Search for the share of Co replaced by Pt at which Co5Ru2Si2Ge2 (P3m1) reaches a target mean nearest-neighbour distance

At which share of Co replaced by Pt does the mean nearest-neighbour distance of Co5Ru2Si2Ge2 (P3m1) reach 2.4796 Å, within 0.0050 Å? Calculations with PBEsol in VASP 6.6.1 answer this. Runs are possible only at the following settings: 0, 20, 60, 80 and 100 %.

A first run at 0 % yields 2.3071 Å. Run one, at the limit of the range, gave too low a value, which leaves the settings on one side. Of these, 60 % is next and yields 2.4326 Å. Taking the last two runs as a straight line, the target falls at about 82 %. The closest setting available, 80 %, yields 2.4686 Å. Right direction, too short a step. The next run, at 100 %, gives 2.4812 Å. This is within the tolerance. The search is complete after four runs. An interpolation between runs gives about 97.5 % for exactly 2.4796 Å.

The runs, in the order in which they were carried out, are as follows.

| share replaced (%) | mean nearest-neighbour distance (Å) |
|---|---|
| 0 | 2.3071 |
| 60 | 2.4326 |
| 80 | 2.4686 |
| 100 | 2.4812 |